**Search for a target surface energy among films that contain indium**

Calculations with PET-MAD-S 1.6 in UPET 0.3.1 are used to find which of 14 films that contain indium has a surface energy of 0.723 J/m² to within 0.040 J/m², treating one candidate at a time. Earlier calculations provide the mean nearest-neighbour distance for every candidate. These values are given in the following table.

| candidate | crystal structure | film | mean nearest-neighbour distance (Å) |
|---|---|---|---|
| In2BiP(11-20) | R3m | 8.8 Å | 2.64 |
| InAg3(11-20) | P-6m2 | 4.6 Å | 2.80 |
| Al2Ga2InAs5(11-20) | R3m | 6.1 Å | 2.46 |
| Sc3In2N5(110) | I4/mmm | 9.2 Å | 2.22 |
| Ga3In2P5(010) | Cm | 6.0 Å | 2.38 |
| AlIn4As3P2(100) | I-4m2 | 8.4 Å | 2.52 |
| GaInN2(100) | Pmn2_1 | 8.4 Å | 1.95 |
| AlIn4As5(11-20) | R3m | 8.5 Å | 2.56 |
| In5Sb3P2(100) | Imm2 | 4.4 Å | 2.60 |
| AlInSbAs(11-20) | R3m | 8.7 Å | 2.57 |
| In5SbAs3P(11-20) | R3m | 6.5 Å | 2.62 |
| GaInSbN(11-20) | R3m | 5.8 Å | 2.13 |
| TiNbInC(11-20) | P-6m2 | 4.7 Å | 2.28 |
| InAlN2(11-20) | P3m1 | 10.0 Å | 1.92 |

In earlier results for films that contain indium, the mean nearest-neighbour distances and surface energies mostly move in opposite directions: a larger mean nearest-neighbour distance goes with a lower surface energy. The search draws on this. Beginning with AlInSbAs(11-20), the calculation yields a surface energy of 0.476 J/m². As the value is too low, a candidate with a smaller mean nearest-neighbour distance is selected, namely Al2Ga2InAs5(11-20), with 2.46 Å. Its result is 0.740 J/m². This result, 0.740 J/m² for Al2Ga2InAs5(11-20), satisfies the target, and the search concludes.